## Finding the right biaxial strain in its plane for the band gap of HfSeS (single layer)

This search looks for the biaxial strain in its plane that gives HfSeS (single layer) a band gap of 1.26 eV, within 0.01 eV. Each run is a calculation with r2SCAN in GPAW 26.7.0. The calculations could be run only at 0, +0.8, +1.6 and +2.4 %.

At 0 %, the first calculation yields 1.07 eV. Starting at one end of the range gave a value below the target. The search can now only go in one direction. It continues with +1.6 %. The result there is 1.27 eV. That is within the tolerance, so the search ends here.